The task is to find which of 11 crystals that contain zirconium has an effective electron mass of 0.635 mₑ, within 0.008 mₑ. For this, the effective electron mass of one candidate after another is calculated with rev-vdW-DF2, using CP2K 2026.2. From earlier calculations, the band gap is already available for every candidate. These values are shown below.

```
candidate    structure  band gap (eV)
ZrSn2S6          P-3m1           0.81
Zr3HfO8           Amm2           4.09
ZrWO5               Pm           0.74
ZrPtSe2S2         P2/m           0.38
ZrHf2S6          P-3m1           0.80
SrZrO3            Imma           3.53
LaZrNO2     I2_12_12_1           2.17
ZrTi3O8          P-4m2           1.98
Zr3SnO8           Amm2           2.75
BaSrZrTiO6       F-43m           2.31
ZrSiGe4N8         C2/m           0.64
```

From earlier results it is known that, for crystals that contain zirconium, the effective electron mass is mostly larger when the band gap is larger. This rule, which is limited to crystals that contain zirconium, is followed here.

The search is started with BaSrZrTiO6. Its effective electron mass comes out as 0.590 mₑ. The value is too low. The next candidate is therefore Zr3SnO8, whose band gap of 2.75 eV is larger, and 0.633 mₑ is found for it. Since the result is close enough to the target, 0.635 mₑ, this crystal is taken as the answer.